# Setting the biaxial strain in the (001) plane to hit a target mean nearest-neighbour distance for ZrTiSi4 (Amm2)

To find the biaxial strain in the (001) plane that gives ZrTiSi4 (Amm2) a mean nearest-neighbour distance of 2.556 Å (within 0.003 Å), I ran SevenNet with SevenNet-0 at several settings. The calculations can only be done at -1.2, 0, +1.2 and +2.4 %, so those are the values to pick from.

At +1.2 %, the result was 2.573 Å. So far the value is too high. Since stretching a crystal usually moves its atoms apart, the next setting should be 0 %. It gives 2.554 Å.

So 0 % does it, with 2.554 Å. In total I needed two runs. Interpolating between runs, exactly 2.556 Å would be reached at about +0.13 %.